I searched for the share of Na replaced by Mg at which the Grüneisen parameter of Na (hcp) comes to 1.31, with a tolerance of 0.03, running PET-OMAD-S in UPET. My runs are limited to 0, 16.7, 83.3 and 100 %, with nothing in between.

At 16.7 % the first calculation gives 1.17.
That is too low, and one run doesn't tell me which way to go, so I made a second run at 0 %. It gives 1.08.
That step went the wrong way, so I tried 83.3 %, on the other side. It gives 1.33.
That is within the tolerance, so I stopped there.